Adjusting pressure to reach a target density in Nb3Au (Pm-3n)

At which pressure does the density of Nb3Au (Pm-3n) reach 11.95 g/cm³, within 0.03 g/cm³? Calculations with PBEsol in the unnamed code answer the question. Calculations are available only at 0, 0.3, 0.7, 1.5, 3, 5, 7.5 and 10 GPa.

The first run, at 5 GPa, gives 11.68 g/cm³.

So far the value is too low. It is known that pressure raises the density, and this points to 10 GPa as the next setting. The calculation there gives 11.93 g/cm³. This meets the target of 11.95 g/cm³ within the tolerance, which ends the search.